The aim is to find which of 9 crystals with the cubic perovskite structure has a transverse speed of sound of 5.1 km/s, to within 0.1 km/s. The transverse speed of sound is calculated for one candidate at a time with HSE06 in VASP 6.6.1. The mean atomic mass is already known for every candidate and is listed below.

\begin{tabular}{lr}
\hline
candidate & mean atomic mass (u) \\
\hline
KTaO3 & 54 \\
TaAgO3 & 67 \\
BaZrO3 & 55 \\
SrTiO3 & 37 \\
CaSiO3 & 23 \\
NaTaO3 & 50 \\
SrSnO3 & 51 \\
CsPbBr3 & 116 \\
LiTaO3 & 47 \\
\hline
\end{tabular}

Previous results show a tendency, within crystals with the cubic perovskite structure, for a higher mean atomic mass to go with a lower transverse speed of sound. This informs the order in which candidates are examined. BaZrO3 is taken first, and its transverse speed of sound is 4.0 km/s. The result lies below the target. The next choice, SrTiO3, has a lower mean atomic mass of 37 u and gives 4.9 km/s. Linear estimate from the last two results: mean atomic mass about 33 u. Closest remaining candidate: CaSiO3, at 23 u. Result: 6.3 km/s. No crystal meeting the requirement was identified. The results gathered so far, together with the selection rule, indicate a mean atomic mass in the range 23 u to 37 u. There is no untried candidate in that range. Of the crystals examined, SrTiO3 came nearest, at 4.9 km/s.